### Finding the share of Si replaced by Ge that gives Si2N2O (Cmc2_1) a set Young's modulus

The task was to find the share of Si replaced by Ge that brought the Young's modulus of Si2N2O (Cmc2_1) to 162.78 GPa, within 4.00 GPa. Calculations were done with PBEsol in the unnamed code. The search was limited to the settings for which runs were possible, namely 0, 25, 50, 75 and 100 %.

The first run, at 50 %, gave 177.00 GPa. Too high, with no direction known from one run: the next run was at 75 % and gave 160.31 GPa. This met the target of 162.78 GPa within the tolerance after two runs in total.